## Search among crystals of space group Pnnm for a prescribed band gap

HSE06@PBE calculations in GPAW 26.7.0 are used to identify, among 9 crystals of space group Pnnm, a crystal whose band gap equals 4.0 eV within 0.2 eV. One candidate is calculated at a time. The crystal structures had been relaxed beforehand with r2SCAN.

Known values of the mean atomic mass are given for all candidates in the following table.

```
candidate  mean atomic mass (u)
RuS2                      55.06
RuP2                      54.34
CaBr2                     66.63
GaHO2                     25.68
SrCl2                     52.84
CaCl2                     36.99
InS                       73.44
CaI2                      97.96
OsSb2                    144.58
```

For crystals of space group Pnnm, it is known from earlier results that the band gap is mostly smaller where the mean atomic mass is higher. This relation is applied when candidates are chosen.

The first candidate, CaBr2, yields a band gap of 5.9 eV.

A higher mean atomic mass is sought next because the value is too high, and CaI2, with a mean atomic mass of 97.96 u, gives 4.7 eV.

The result lies above the target, and the next candidate is therefore OsSb2, whose mean atomic mass is higher at 144.58 u. A value of 0.7 eV is obtained.

The search was concluded without a match. Based on the results obtained and the selection rule applied, the sought crystal is expected to have a mean atomic mass between 97.96 u and 144.58 u, but no untried candidate falls within this interval. The closest result, 4.7 eV, was obtained for CaI2.